Which of 13 sulfur-doped crystals has a change in volume per atom of 7.2 %, within 0.3 %? To find out, the change in volume per atom is calculated with MACE-MPA-0 in MACE, one candidate at a time. The table shows the distance to the site's neighbours for every candidate, taken from earlier calculations.

```
candidate,crystal structure,defect,mean distance to neighbours (Å)
Si3Ge3N8,R3,"S-doped, cell of 28 atoms",2.1789
WP2,Cmc2_1,"S-doped, cell of 36 atoms",2.1124
BaCu2O2,I4_1/amd,"S-doped, cell of 30 atoms",2.1094
Ta2O5,Cmmm,"S-doped, cell of 42 atoms",2.3014
Ga4GeSb2Se,I-42m,"S-doped, cell of 40 atoms",2.5097
Th2BrN2Cl,P2_1/m,"S-doped, cell of 24 atoms",3.5347
Sc2ZrAs2Se2,Pmmm,"S-doped, cell of 28 atoms",2.6184
Zr2Hf2CN3,R3m,"S-doped, cell of 32 atoms",2.4554
ZrBN2Cl,I-4m2,"S-doped, cell of 25 atoms",1.7180
Sr2TaAlO6,Fm-3m,"S-doped, cell of 40 atoms",2.2450
Mg3ZnO4,Pm-3m,"S-doped, cell of 32 atoms",2.3260
MgSiO3,Pnma,"S-doped, cell of 40 atoms",2.2271
RbCl,Cmmm,"S-doped, −1.2% biaxial strain in the (110) plane, cell of 32 atoms",3.3185
```

The search is guided by earlier results for sulfur-doped crystals, in which a larger distance to the site's neighbours usually came with a smaller change in volume per atom.

The first candidate is S-doped Sr2TaAlO6, with a change in volume per atom of 3.4 %. The value is below the target, so the next choice is S-doped BaCu2O2, with a smaller distance to the site's neighbours of 2.1094 Å, and it gives 3.8 %. Since the result is too low, the search turns to S-doped ZrBN2Cl, whose distance to the site's neighbours is smaller at 1.7180 Å. Its result is 7.4 %. This crystal meets the target, and the search stops here.